One of 10 crystals that contain tin is wanted whose quasiparticle mass enhancement is 1.0 within 0.1. The quasiparticle mass enhancement comes from PBEsol+DMFT runs in w2dynamics, one crystal per run. Relaxation of the structures had been done earlier, with PBEsol. The calculations assume a paramagnet at 600 K.

The candidates and their maximum instantaneous d-shell moments, as obtained in earlier calculations:

| candidate | structure | max. instantaneous moment of a d shell (μB) |
|---|---|---|
| FeSn | P6/mmm | 2.1 |
| Fe6SiSn2 | P-62m | 2.3 |
| CoSn | P6/mmm | 1.4 |
| RuSn | P6/mmm | 1.5 |
| NiPt2Sn | P4/mmm | 1.0 |
| Fe3Sn | P6_3/mmc | 2.2 |
| PdSnH6 | R-3 | 0.8 |
| Ti3Sn | Pm-3n | 1.7 |
| NiPd2Sn | P4/mmm | 1.0 |
| Co2AuSn | P4/mmm | 1.5 |

The maximum instantaneous d-shell moment serves as a guide here, since earlier results for crystals that contain tin show that a larger maximum instantaneous d-shell moment mostly comes with a larger quasiparticle mass enhancement.

We start with RuSn and obtain 1.4. Since that is too high, CoSn, with a smaller maximum instantaneous d-shell moment of 1.4 μB, is next. Result: 1.4. The value exceeds the target, so the next candidate has a smaller maximum instantaneous d-shell moment. NiPd2Sn, at 1.0 μB, gives 1.8. With NiPd2Sn the result moved the wrong way, which shows that the maximum instantaneous d-shell moment does not account for everything. Since that is too high, PdSnH6, with a smaller maximum instantaneous d-shell moment of 0.8 μB, is next. Result: 1.0. This crystal is the one sought, and the search ends here.